Which of 12 crystals that contain silicon has a minimum direct gap of 2.17 eV, within 0.20 eV? The minimum direct gap is calculated for one candidate at a time, with PBEsol in VASP 6.6.1. The mean nearest-neighbour distance of every candidate is known from earlier calculations. We list them below.

```
candidate,structure,mean nearest-neighbour distance (Å)
WSiO5,I4mm,1.718
HfSiGeSnO8,Pmmm,1.924
Li2BeSiO4,Pc,1.716
CaSiAsP,I2_12_12_1,2.425
TiSi3O8,P3m1,1.630
CrSi2,P6_222,2.453
Cd4Si3GeN8,P1,1.881
La2Si2O7,Cmc2_1,1.845
Cs2SiS4,C2/m,2.486
Ti2Pt2SiGe,P-4m2,2.538
SiO2,P3_221,1.621
WSi2O6,C222,1.656
```

Among crystals that contain silicon, a larger mean nearest-neighbour distance mostly goes with a smaller minimum direct gap. This follows from earlier results and guides the search.

HfSiGeSnO8 is the first candidate. It gives 1.41 eV. The value falls short of the target. La2Si2O7, whose mean nearest-neighbour distance is smaller at 1.845 Å, is calculated next. It gives 4.15 eV. Joining the last two results by a straight line points to a mean nearest-neighbour distance near 1.902 Å. Cd4Si3GeN8 is nearest among those left, with 1.881 Å, and gives 1.94 eV. The search ends without a match. From the results so far and the search rule, the wanted crystal should have a mean nearest-neighbour distance between 1.845 Å and 1.881 Å. No untried candidate lies in that range. The closest result was that of Cd4Si3GeN8, at 1.94 eV.